Determination of the pressure that yields a target Poisson's ratio in KH (rock salt)

This section determines the pressure at which the Poisson's ratio of KH (rock salt) equals 0.27 to within 0.01, using PBEsol calculations in VASP. Within the present scheme, calculations are possible exclusively at 0, 1.5, 3 and 6 GPa.

The search begins at 1.5 GPa, where the value is 0.24.

This is too low, and a single run does not show in which direction to move. A second run is therefore made at 0 GPa, giving 0.20.

From a linear estimate based on the last two runs, the target lies at about 2.6 GPa. The next run is therefore made at 3 GPa, the nearest available setting, and gives 0.27.

With this result inside the tolerance, the search ends.

All runs discussed in this section are summarised in the table below, in the order of execution.

| pressure (GPa) | Poisson's ratio |
|---|---|
| 1.5 | 0.24 |
| 0 | 0.20 |
| 3 | 0.27 |